The task is to find which of 11 sheets that contain selenium has an in-plane Young's modulus of 118.81 N/m, within 3.00 N/m. The in-plane Young's modulus is calculated for one candidate at a time, with PBEsol in SIESTA 5.4.2. Previous calculations provide the mean nearest-neighbour distance of all candidates. The table below lists them.

```
candidate,mean nearest-neighbour distance (Å)
InSe,2.668
PbSe,2.834
Al2TeSe,2.566
WSe2,2.547
ReSeS,2.449
GaInSeS,2.514
ZrTeSe,2.767
WSeS,2.458
Ga2TeSe,2.517
In2TeSe,2.723
SnSe2,2.740
```

Within sheets that contain selenium, the in-plane Young's modulus is mostly lower where the mean nearest-neighbour distance is larger. This rule from earlier results directs the search.

Candidate 1 is In2TeSe, with an in-plane Young's modulus of 45.98 N/m.

Too low a value calls for a smaller mean nearest-neighbour distance. The next candidate is ReSeS, at 2.449 Å. The result is 119.91 N/m.

This is within the tolerance. This crystal is the one sought.